We have 12 crystals that contain palladium and want one with a Fermi velocity of 6.026 ×10⁵ m/s, give or take 0.300 ×10⁵ m/s. The Fermi velocity is obtained from WC calculations in Elk 10.4.9, for one candidate after another. We take the structures as relaxed with PBEsol, a separate method from the one behind the tabulated values. The candidates and their known mean atomic masses are as follows.

| candidate | structure | mean atomic mass (u) |
|---|---|---|
| TiPd3 | Cu3Au type | 91.8 |
| HfPdSn | half-Heusler | 134.5 |
| Cu3Pd | Cu3Au type | 74.3 |
| CuPd | CsCl type | 85.0 |
| Li2GaPd | F-43m | 47.5 |
| Pd3Pb | Cu3Au type | 131.6 |
| Li2PdSb | F-43m | 60.5 |
| FePd | P4/mmm | 81.1 |
| InPd | CsCl type | 110.6 |
| NiPd2Sn | P4/mmm | 97.6 |
| NiPdSi | half-Heusler | 64.4 |
| Li2AlPd | F-43m | 36.8 |

In earlier results for crystals that contain palladium, candidates with a higher mean atomic mass have mostly had a lower Fermi velocity, which points the search in a useful direction.

We start with CuPd, whose Fermi velocity comes out as 3.710 ×10⁵ m/s.

That is too low, so next we take a crystal with a lower mean atomic mass: Li2PdSb, whose mean atomic mass is 60.5 u. It gives 8.083 ×10⁵ m/s.

A straight line through the last two results puts the target at a mean atomic mass of about 72.0 u. Of the candidates left, Cu3Pd comes nearest (74.3 u), and it gives 6.210 ×10⁵ m/s.

The search is therefore over: this crystal meets the requirement.